We looked among 14 crystals that contain magnesium for one whose band gap came to 1.091 eV, within 0.200 eV, calculating one candidate after another with HSE06 in VASP. The structures used here had first been relaxed with r2SCAN.

Each candidate's mean atomic mass was already available and is listed below.

| candidate | structure | mean atomic mass (u) |
|---|---|---|
| Mg2Zn2CdTe5 | Imm2 | 93.0 |
| MgSb2O6 | Cmmm | 40.4 |
| MgZn3Te4 | Amm2 | 91.4 |
| KMgSb | P4/nmm | 61.7 |
| LaLuMgO4 | I4mm | 57.5 |
| MgHg4S5 | I-4 | 98.7 |
| Mg2GeSnO6 | C2/m | 33.6 |
| Mg4ZnO5 | I4/mmm | 24.3 |
| CaMg2AsN | P4/mmm | 35.5 |
| MgZn3O4 | Pmc2_1 | 35.6 |
| MgHg4Te5 | I-4m2 | 146.5 |
| BaMg2As2 | I4/mmm | 67.2 |
| MgGeAs2 | R-3m | 61.7 |
| MgSnPbSe3 | P3m1 | 97.9 |

The choice of candidates drew on a pattern seen earlier in crystals that contain magnesium: where the mean atomic mass was higher, the band gap was mostly smaller.

The first candidate was MgHg4Te5, with a band gap of 0.454 eV. With the result too low, the next pick was MgHg4S5, whose mean atomic mass was lower at 98.7 u. It gave 1.156 eV. That was close enough to 1.091 eV, so this crystal was the one the search had been looking for. It took two runs.